Using PBEsol in GPAW 26.7.0, we calculate the formation energy of 16 crystals that contain niobium, one at a time, until we find one at -2.6524 eV/atom within 0.0800 eV/atom. Earlier calculations give us a starting point: the mean nearest-neighbour distance of each candidate, shown in the table below.

| candidate | structure | mean nearest-neighbour distance (Å) |
|---|---|---|
| NbWSi2Ge2 | C2/m | 2.662 |
| KNaNb2S6 | Pmm2 | 2.442 |
| Hf3NbN4 | Pm-3m | 2.237 |
| Nb3Si4As2 | C222 | 2.567 |
| ZrTiNbN3 | P3m1 | 2.170 |
| Ta2Nb | P-3m1 | 2.821 |
| Nb2WMo2 | C2/m | 2.720 |
| TaNb2SbC2S2 | Pmm2 | 2.334 |
| NbAlOs2 | Heusler | 2.669 |
| TaNb3As2P2 | Cm | 2.536 |
| TaNbC | P-3m1 | 2.179 |
| Ta3NbC4 | Cmmm | 2.216 |
| NbVN2 | P-3m1 | 2.108 |
| TaNbO4 | P2_1/c | 2.010 |
| NbSnO3 | cubic perovskite | 2.174 |
| NbW7 | P-4m2 | 2.595 |

Earlier results for crystals that contain niobium show that those with a larger mean nearest-neighbour distance mostly have a higher formation energy as well. We use this to guide the choice among the candidates.

The first candidate is Ta3NbC4, and its formation energy comes out at -0.6707 eV/atom. Too high. The next candidate should have a smaller mean nearest-neighbour distance, so we pick TaNbO4, with 2.010 Å, and get -2.6357 eV/atom. This is the crystal we were looking for.